The task is to find the strain along [001] under uniaxial stress at which the mean nearest-neighbour distance of WMo (Cmmm) reaches 2.7365 Å, within 0.0007 Å. This is answered by calculations with PBE in SIESTA. The settings for which runs can be made are limited to 0, +0.5, +1 and +1.5 %. Values between or beyond these cannot be calculated.

At 0 %, the first calculation yields 2.7492 Å.

The first run, at the extreme setting, gave a value that was too high, which leaves only one direction open. The run at +1 % comes next and yields 2.7402 Å.

A linear estimate from the last two results places the target at about +1.41 %. The closest setting available, +1.5 %, gives 2.7361 Å.

This is within the tolerance, and the search ends here.